**Search among crystals of three elements for a specified Debye temperature**

Calculations with PBEsol in VASP 6.6.1 were performed for one candidate at a time, in order to identify among 12 crystals of three elements one whose Debye temperature is 540.8 K, within 20.0 K.

The following table gives the mean nearest-neighbour distance of the candidates, taken from earlier calculations.

| candidate | structure | mean nearest-neighbour distance (Å) |
|---|---|---|
| Al4Ni3Pt | Im-3m | 2.53 |
| Ca2TeSe | P4/mmm | 3.05 |
| Al3FeNi2 | P-3m1 | 2.45 |
| TaGaPt | half-Heusler | 2.59 |
| SnNF | half-Heusler | 2.26 |
| Al3P2N | Cmc2_1 | 2.07 |
| HfGeO4 | I4_1md | 1.91 |
| Na2CdPb | F-43m | 3.18 |
| ScAlO3 | P3m1 | 1.88 |
| TiSi3C4 | P3m1 | 1.90 |
| HfGeTe | P4/nmm | 2.83 |
| InTlPt | half-Heusler | 2.81 |

Earlier results for crystals of three elements show that those with a larger mean nearest-neighbour distance mostly have a lower Debye temperature. This relation was used to guide the choice of candidates. The first candidate is TiSi3C4, whose Debye temperature was calculated as 774.1 K. The target having been exceeded, Al3FeNi2 was chosen for its larger mean nearest-neighbour distance of 2.45 Å. Its calculation gave 456.3 K. The two most recent results, joined by a straight line, point to a mean nearest-neighbour distance of roughly 2.30 Å. SnNF, with 2.26 Å, is the nearest remaining candidate, and its calculation gave 487.1 K. A straight line through the last two results indicates a mean nearest-neighbour distance near 1.93 Å. Among those left, HfGeO4 (1.91 Å) is nearest and gave 538.2 K. With 538.2 K, HfGeO4 lies within the tolerance of the target. The search required four runs.